# Choosing among crystals of space group Pmmn by volume per atom

The task is to find, among 15 crystals of space group Pmmn, a crystal whose volume per atom is 29.08 Å³. A deviation of 0.80 Å³ is allowed. The calculations use PBE in the unnamed plane-wave code, one crystal after another.

The mean atomic mass of each candidate is already known. It is listed below.

```
candidate	mean atomic mass (u)
SiB2	17
AlCl	31
CdF3	42
As	75
TaNbO	97
InCuO	65
Si2As	44
NaC2	16
ZrB2	38
HfWSi3	89
Zr2PdSi4Ge	59
B	11
SiF	24
InSb	118
Cd3C	87
```

To choose, we look at earlier results for crystals of space group Pmmn. There, a larger volume per atom mostly goes with a higher mean atomic mass.

First we calculate SiF. This gives 21.88 Å³.

The result lies below the target. So we turn to InCuO, which has a higher mean atomic mass of 65 u. Its value is 14.97 Å³.

For InCuO the value moved the wrong way. The rule of thumb fails here. The mean atomic mass alone does not decide the result. We continue. We are too low. A crystal with a higher mean atomic mass should help. InSb has 118 u and gives 28.73 Å³.

The search ends here, since this crystal is the one we looked for.